Finding the biaxial strain in the (001) plane at which W2Si3Ge (Amm2) has a desired mean nearest-neighbour distance

Calculations with PBEsol in VASP were used to locate the biaxial strain in the (001) plane at which the mean nearest-neighbour distance of W2Si3Ge (Amm2) came to 2.604 Å, within 0.001 Å. Only the settings -2.25, -1.5, -0.75 and 0 % were available for the calculations.

We started at 0 % and obtained 2.609 Å. The result was too high, so the next setting was taken on the side indicated by the relation that stretching a crystal usually moves its atoms apart. −1.5 % was then calculated, giving 2.594 Å. A straight line through the last two runs reached the target at about −0.50 %. The nearest available setting, −0.75 %, gave 2.604 Å. With this value within the tolerance, the search ended.